The aim here is to find the biaxial strain in the (001) plane for which In2Ag (I4/mcm) has a density of 8.486 g/cm³, within 0.010 g/cm³, using PBEsol calculations in the unnamed plane-wave code. Runs are limited to -1, -0.5, 0, +0.5 and +1 %, and no intermediate settings are available.

We begin at 0 %, which gives 8.588 g/cm³. So far the value is too high. It is known that stretching a crystal usually lowers its density. The search therefore moves to +0.5 %, which gives 8.535 g/cm³. A straight line through the last two runs reaches the target at about +0.96 %. The nearest available setting is +1 %, which gives 8.486 g/cm³. This agrees with the target of 8.486 g/cm³ within the tolerance, and the search ends after three runs.

All runs mentioned in this section appear in the table that follows, arranged in the order of their execution.

| strain (%) | density (g/cm³) |
|---|---|
| 0 | 8.588 |
| 0.5 | 8.535 |
| 1 | 8.486 |